The question considered here is which thickness of a film with (0001) faces gives TaMo4 (R-3m) a mean nearest-neighbour distance of 2.6845 Å, to within 0.0040 Å. It is answered with EAM calculations carried out in LAMMPS 22 Jul 2025. The set of settings at which calculations were possible is limited to 4.6, 9.1, 13.7 and 18.2 Å.

Calculated at 13.7 Å, the value is 2.6994 Å. As the value is too high and the direction of change is not yet known, a further calculation is performed at 4.6 Å. It gives 2.6340 Å.

With the target bracketed by the runs at 4.6 Å and 13.7 Å, the next calculation is made at 9.1 Å, within that interval, yielding 2.6844 Å. With this result inside the tolerance, the search is complete after three runs.